Which pressure brings the lattice parameter b of Ti2SiGe (Pmmm) to 3.75 Å, within 0.01 Å? PBE calculations in GPAW are made at several settings to find out. The available settings are limited to 0, 5, 10 and 15 GPa.

A first calculation at 0 GPa yields 3.79 Å. It is known that pressure usually shortens the lattice parameters. The value so far being too high, 10 GPa was chosen next and gave 3.75 Å. This meets the target of 3.75 Å within the tolerance, and the search stops after two runs.